**WS2 (P6_3/mmc): finding the uniaxial strain along x that gives a chosen energy above the undeformed crystal**

We seek the uniaxial strain along x at which the energy above the undeformed crystal of WS2 (P6_3/mmc) comes to 5.3 meV/atom, within 0.7 meV/atom. Each run is a calculation with PBEsol in the unnamed plane-wave code. The settings open to calculation are -3, -2.4, -1.8, -1.2 and −0.6 %.

The search starts at −1.2 %, where the value is 2.1 meV/atom.

The value so far is too low. It is known that the energy rises as the crystal is deformed further. The next setting is therefore −2.4 %, on the side this points to. It gives 8.8 meV/atom.

The target lies between the results at −2.4 % and −1.2 %. The next run is therefore at −1.8 %, between the two, and gives 4.8 meV/atom.

The result falls within the tolerance around the target. The search is complete after three runs.